The task is to find the pressure that brings the density of Hf3GeO8 (Cmmm) to 10.06 g/cm³, within 0.02 g/cm³. Each run uses PET-OMat-S in UPET. Runs are possible at 0, 3, 6, 9 and 12 GPa only.

A first run at 3 GPa returns 9.77 g/cm³. So far the result is too low, and pressure raises the density. The next run therefore uses 6 GPa and yields 9.88 g/cm³. A linear estimate from the last two runs puts the target near 10.9 GPa. The run at 12 GPa, the closest setting available, gives 10.10 g/cm³. Since the results at 6 GPa and 12 GPa bracket the target, the search continues at 9 GPa, between the two. This gives 10.00 g/cm³. The search ends without a match. The results for 9 GPa and 12 GPa, two adjacent settings, enclose 10.06 g/cm³ but both miss the tolerance. Of the two, 12 GPa comes closest with 10.10 g/cm³. Interpolating linearly between them gives an estimate of about 10.8 GPa.